For C (diamond), the thickness of a hydrogen-capped film with (111) faces giving a band gap of 3.26 eV within 0.03 eV is searched for, using HSE06@PBE as implemented in GPAW. Prior to these calculations, the structures were relaxed with r2SCAN. The settings considered here are restricted to 4.1, 10.3, 16.5 and 22.6 Å.

A first calculation at 10.3 Å gives 3.44 eV. As the value lies above the target and one run alone does not indicate the trend, 16.5 Å is tried next, giving 3.25 eV. The result is therefore sufficiently close to the target of 3.26 eV, and no further runs were needed.